I searched for the share of S replaced by Se that gives LiSbS2 (P2_1/m) a density of 4.5 g/cm³, accepting a deviation of 0.1 g/cm³. All runs used PW91 with SIESTA. Please keep in mind that only 0, 25, 50, 75 and 100 % can be computed. Intermediate settings are not accessible.

At 50 %, the calculation gives 4.2 g/cm³.

Too low, but with only one run the direction is unknown. A run at 100 % gave 4.8 g/cm³.

A straight line through the last two runs reaches the target at about 75 %. The nearest available setting is 75 %, which gave 4.5 g/cm³.

That is close enough to the target of 4.5 g/cm³, and the search concludes after three runs.

The table that follows lists each of the runs described above, in the order in which they were carried out.

```
share replaced (%)  density (g/cm³)
50                              4.2
100                             4.8
75                              4.5
```